**Finding the pressure at which ScAl2InO6 (P-3m1) reaches a target lattice parameter c**

The lattice parameter c of ScAl2InO6 (P-3m1) should come to 11.637 Å, within 0.008 Å. Calculations in UPET with PET-MAD-S 1.6 show at which pressure this happens. Runs are possible only at 0, 3, 6 and 9 GPa.

Starting at 0 GPa, the calculation returns 11.689 Å. The value so far is too high. Since pressure usually shortens the lattice parameters, the next run uses 3 GPa. It gives 11.632 Å.

With this result inside the tolerance, the search ends. It takes two runs in all. Interpolation between the runs gives about 2.74 GPa for exactly 11.637 Å.